### Screening crystals that contain cadmium by minimum direct gap

This report follows a search among 12 crystals that contain cadmium. The target is a minimum direct gap of 3.10 eV within 0.08 eV, and we calculate each candidate with revPBE+D3(BJ) in SIESTA. Below, we list the mean atomic mass of each candidate, available before the search.

| candidate | mean atomic mass (u) |
|---|---|
| MgCd2Te2Se (P3m1) | 97.2 |
| CdTe (wurtzite) | 120.0 |
| ZnCd2Te2Se (P3m1) | 104.1 |
| Mg3CdS4 (P-43m) | 39.2 |
| Mg3CdSe4 (P-43m) | 62.7 |
| CdTe (zinc blende) | 120.0 |
| CdSe (zinc blende) | 95.7 |
| CdSe (wurtzite) | 95.7 |
| Cd3Se2S (I-4m2) | 87.9 |
| Al2CdS4 (spinel) | 42.1 |
| CdS (zinc blende) | 72.2 |
| CdS (wurtzite) | 72.2 |

For crystals that contain cadmium, earlier results show that the minimum direct gap mostly falls as the mean atomic mass rises, with a higher mean atomic mass giving a smaller minimum direct gap. This steers the search. Our first calculation, for CdS (zinc blende), yields a minimum direct gap of 1.43 eV. To bring the value up, we take Mg3CdS4, a crystal with a lower mean atomic mass of 39.2 u. The result is 3.09 eV. With this result the crystal matches 3.10 eV, and the search stops after two runs.